Searching crystals of space group Cm for a given minimum direct gap

The question is which of 13 crystals of space group Cm has a minimum direct gap of 3.9 eV, within 0.2 eV. The minimum direct gap is calculated with WC in GPAW, for one candidate at a time. All structures had first been relaxed with PBEsol. The candidates and their known values of mean atomic mass are shown below.

```
candidate    mean atomic mass (u)
Ge2Bi2Te5                   133.5
Al3In5AsP7                   59.2
Ta2NbSbO10                   52.6
MgGe2SnN4                    43.0
Si5SnC6                      27.6
Ge2Sn2Te3Se                 105.6
Sc2AlGaO6                    28.3
Si13Ge                       31.3
Mg2ZnHg2Te5                 115.3
Y2HfTiO7                     46.9
Rb3TaNb2O9                   51.1
AlGaB2N4                     21.8
Y2HfGeO7                     49.2
```

Earlier work on crystals of space group Cm gives a rule. A higher mean atomic mass mostly means a smaller minimum direct gap. The search follows this rule.

The first calculation is for Ta2NbSbO10. Its minimum direct gap is 2.2 eV.

This falls short of the target. The next crystal, AlGaB2N4, has a lower mean atomic mass of 21.8 u. Its result is 4.0 eV.

This crystal fits. Two runs were made in all.